Which of 11 crystals of space group P-6m2 that contain tin has an elastic constant C33 of 89 GPa, within 5 GPa? To find out, the elastic constant C33 is calculated with PET-OMat-S in UPET for one candidate at a time. Earlier calculations give the volume per atom of each candidate, as listed in the following table.

```
candidate    volume per atom (Å³)
CuAuSn2                    21.601
ScMn6Si3Sn3                15.245
Al2AgSn2Sb                 23.175
CoCuSn2                    18.183
Cu2SnSb                    19.484
AgSn3                      25.328
CoCu2Sn                    16.312
CuAgSn2                    21.748
Mn6InSn                    14.088
AgPd2Sn                    19.974
CoAg2Sn2                   19.317
```

Earlier results for crystals of space group P-6m2 that contain tin show that those with a larger volume per atom mostly have a lower elastic constant C33. This trend guides the choice of candidates.

Calculated first, CoAg2Sn2 has an elastic constant C33 of 158 GPa. Above the target as it is, this result calls for a crystal with a larger volume per atom. The choice falls on Al2AgSn2Sb, with 23.175 Å³, which gives 48 GPa. Drawing a straight line through the last two points, one expects the target at a volume per atom of roughly 21.737 Å³. The nearest remaining crystal is CuAgSn2, with 21.748 Å³, which yields 92 GPa. With this result inside the tolerance, the search among the crystals stops here.